# Choosing the biaxial strain in the (11-20) plane that gives AlGa2As2P (P3m1) a target density

The aim is to find the biaxial strain in the (11-20) plane at which the density of AlGa2As2P (P3m1) reaches 4.49 g/cm³ within 0.01 g/cm³. Each run uses SCAN in VASP. Only the settings -1.5, -0.75, 0, +0.75 and +1.5 % are available for calculation.

A first calculation at 0 % gives 4.39 g/cm³.

The search has so far given a value that is too low. We used the fact that stretching a crystal usually lowers its density to choose the next setting. That setting is -1.5 %. The result is 4.48 g/cm³. This result matches the target of 4.49 g/cm³ within the tolerance. The search ends here, after two runs.